Selecting crystals of space group I-42m by their band gap: a worked example

Goal: among 15 crystals of space group I-42m, find one whose band gap is 1.82 eV within 0.20 eV. Method: HSE03 calculations in VASP 6.6.1, one candidate after another. Before these calculations, the structures had been relaxed with PBEsol, which is a different method. The following table shows each candidate with its known mean atomic mass.

| candidate | mean atomic mass (u) |
|---|---|
| Ga4Bi2SbP | 106 |
| TiAg4S4 | 68 |
| Zr2HfTiO8 | 45 |
| ZnCu2SiSe4 | 67 |
| TiCu4S4 | 48 |
| GaIn3Te4 | 116 |
| AlIn3P4 | 62 |
| MnIn2SnTe4 | 114 |
| ZnCu2GeSe4 | 73 |
| K2AlInTe4 | 91 |
| Zr2HfSiO8 | 43 |
| Al3GaTe4 | 83 |
| AlInTl2Se4 | 108 |
| Cu2ZnSnSe4 | 78 |
| MnIn2PbTe4 | 125 |

Among crystals of space group I-42m, a higher mean atomic mass mostly goes with a smaller band gap, as earlier results show. We use this to choose among the candidates. Candidate 1 is Al3GaTe4, with a calculated band gap of 0.00 eV. The result is below the target. The next choice is a crystal with a lower mean atomic mass: TiCu4S4, at 48 u. It gives 2.21 eV. Linear estimate: a mean atomic mass of about 54 u. Nearest candidate left: AlIn3P4, with 62 u. Result: 1.92 eV. The value is within the tolerance. This crystal is therefore the one sought, and the search ends after three runs.